The goal was to find, among 12 crystals of space group P3m1, a crystal with a mean nearest-neighbour distance of 2.5725 Å, give or take 0.0200 Å. Candidates were calculated one by one with AM05 in Quantum ESPRESSO. The mean atomic mass was already known for every candidate, as the table below lists.

```json
[
  {"candidate": "Al2PN", "mean atomic mass (u)": 24.74},
  {"candidate": "MgZn2BeTe4", "mean atomic mass (u)": 84.31},
  {"candidate": "In3As2P", "mean atomic mass (u)": 87.55},
  {"candidate": "Al4As3P", "mean atomic mass (u)": 45.46},
  {"candidate": "Zn6TeS5", "mean atomic mass (u)": 56.68},
  {"candidate": "YGaN2", "mean atomic mass (u)": 46.66},
  {"candidate": "InBSbN", "mean atomic mass (u)": 65.35},
  {"candidate": "MgZn3Se4", "mean atomic mass (u)": 67.04},
  {"candidate": "NbMoCN", "mean atomic mass (u)": 53.72},
  {"candidate": "ZrGeC2", "mean atomic mass (u)": 46.97},
  {"candidate": "La2YAlO6", "mean atomic mass (u)": 48.97},
  {"candidate": "Hf2NbC2N", "mean atomic mass (u)": 81.32}
]
```

The choice of candidates drew on a pattern seen earlier in crystals of space group P3m1: where the mean atomic mass was higher, the mean nearest-neighbour distance was mostly larger as well.

1. The search began with Al4As3P, which gave 2.4261 Å.
2. Since the value was below the target, Zn6TeS5 was tried next, with a higher mean atomic mass of 56.68 u. The result was 2.3388 Å.
3. Zn6TeS5 went against the rule of thumb and moved the result away from the target. Other factors besides the mean atomic mass were at work, and the search continued. Since the value was below the target, MgZn3Se4 was tried next, with a higher mean atomic mass of 67.04 u. The result was 2.4570 Å.
4. According to a linear estimate, the target corresponded to a mean atomic mass of about 77.16 u. The best match left was Hf2NbC2N, at 81.32 u, giving 2.2409 Å.
5. The value for Hf2NbC2N ended up further from the target, so the mean atomic mass evidently did not settle everything. The search proceeded. With the result too low, the next pick was In3As2P, whose mean atomic mass was higher at 87.55 u. It gave 2.5964 Å.
6. Joining the last two results with a straight line suggested a mean atomic mass near 87.13 u. MgZn2BeTe4, at 84.31 u, was the nearest remaining choice and gave 2.5859 Å.

This crystal met the target, and the search ended there.